The question here is at which biaxial strain in the (100) plane the minimum direct gap of W4TeSe6S (Cm) reaches 1.183 eV, within 0.005 eV. I answered it with rev-vdW-DF2 calculations in VASP 6.6.1. Keep in mind that we can run it at -2.25, -1.5, -0.75 and 0 %, and at no other setting.

The first run was at 0 %, with a result of 1.209 eV. Next comes -1.5 %, with a result of 1.145 eV. The reason for this choice is that the first run, at an end of the available settings, gave a value that was too high, which leaves only one side open. The linear estimate from the two latest runs is about -0.61 %. At -0.75 %, the nearest setting available, the result was 1.181 eV. That meets the target within the tolerance, so there was no need to go further. In all, the search used three runs.

For reference, this is the full list of runs, in the same order as they were carried out.

```
strain (%),minimum direct gap (eV)
0,1.209
-1.5,1.145
-0.75,1.181
```